**The pressure at which TaNbC2 (R-3m) reaches a target maximum zone-centre phonon frequency without LO shift**

The maximum zone-centre phonon frequency without LO shift of TaNbC2 (R-3m) is to be brought to 658 cm⁻¹, within 1 cm⁻¹, by adjusting the pressure. Each setting is calculated with PET-OMat-S using UPET 0.3.1. Calculations are available only at the following settings: 0, 1.5, 3 and 6 GPa.

At 3 GPa, the first run yields 661 cm⁻¹.

This is too high, and one run does not show which way to move, so a second run is made at 1.5 GPa. It gives 657 cm⁻¹.

This value is acceptable, being within the tolerance, and the search concludes with two runs in all.